Search for the thickness of a film with (010) faces that gives Hf4CN (Cmmm) a target mean nearest-neighbour distance

For Hf4CN (Cmmm), the thickness of a film with (010) faces is varied until the mean nearest-neighbour distance equals 2.194 Å within 0.002 Å. All runs use SevenNet-l3i5 in SevenNet. The available settings are limited to 3.8, 7.5, 11.3 and 15.1 Å.

The first run is made at 15.1 Å. Result: 2.234 Å. An extreme setting was used first and produced a result above the target. Only one side of the range is left to search. 11.3 Å gave 2.232 Å.

The last step went the right way, but not far enough. Further on, 7.5 Å gives 2.219 Å. The last change moved toward the target without reaching it. At 3.8 Å, further along, 2.193 Å is obtained. This is within the tolerance of the target, and the search ends.